Which of 9 crystals of space group I-4 that contain nitrogen has a c-axis lattice thermal conductivity at 300 K of 35.4 W/(m K), within 2.0 W/(m K)? The c-axis lattice thermal conductivity at 300 K is computed one candidate at a time with PBEsol in VASP. The Debye temperature of every candidate is already known from previous calculations:

```json
[
  {"candidate": "MgAl2GeN4", "elastic Debye temperature (K)": 759.76},
  {"candidate": "BNO4", "elastic Debye temperature (K)": 924.97},
  {"candidate": "AlNO4", "elastic Debye temperature (K)": 477.04},
  {"candidate": "ScAl2InN4", "elastic Debye temperature (K)": 570.01},
  {"candidate": "MgGa2GeN4", "elastic Debye temperature (K)": 621.18},
  {"candidate": "Sc2AlGaN4", "elastic Debye temperature (K)": 538.23},
  {"candidate": "Al2GaBN4", "elastic Debye temperature (K)": 916.50},
  {"candidate": "YAl2InN4", "elastic Debye temperature (K)": 483.58},
  {"candidate": "ScAl2GaN4", "elastic Debye temperature (K)": 647.28}
]
```

For crystals of space group I-4 that contain nitrogen, previous calculations show Debye temperature and c-axis lattice thermal conductivity at 300 K mostly rising together: a higher Debye temperature, a higher c-axis lattice thermal conductivity at 300 K. The choice follows from that.

First candidate MgAl2GeN4, result 77.8 W/(m K).

Too high. A lower Debye temperature should help, so YAl2InN4 (483.58 K) comes next and yields 19.9 W/(m K).

A straight line through the last two results puts the target at a Debye temperature of about 557.51 K. Closest among those left is ScAl2InN4 (570.01 K), which gives 34.2 W/(m K).

So this one matches 35.4 W/(m K), and the search ends here.